To find which of 15 crystals of space group R3m has a minimum direct gap within 0.060 eV of 1.000 eV, I calculated the candidates in turn with HSE06, using VASP 6.6.1. The structures themselves come from an earlier relaxation with rev-vdW-DF2. I already had the mean atomic mass for all of them:

| candidate | mean atomic mass (u) |
|---|---|
| GeBi2Se4 | 115.2 |
| PbSb2Te2S2 | 110.0 |
| GeBiSbSe4 | 102.8 |
| BaSnPCl | 80.6 |
| GeBi2Te2Se2 | 129.1 |
| GeBi2Te4 | 143.0 |
| Sc2TeSe2 | 75.1 |
| BiSbTe2Se | 133.0 |
| SnPbTeS | 121.4 |
| SiPbP2 | 74.3 |
| GeTe | 100.1 |
| GeSe | 75.8 |
| ZnSnO3 | 46.4 |
| SnBiSbSe4 | 109.3 |
| WS2 | 82.7 |

For crystals of space group R3m, previous results suggest that a higher mean atomic mass tends to mean a smaller minimum direct gap, and I picked candidates accordingly. The first crystal I calculated was Sc2TeSe2, which gave 1.899 eV. Too high. Next I took PbSb2Te2S2, whose mean atomic mass is higher (110.0 u), and got 0.160 eV. A linear estimate from the two latest results gives a mean atomic mass near 93.1 u. I picked GeTe, whose mean atomic mass of 100.1 u is closest, and found 0.993 eV. So this one fits, and I did not need to look further.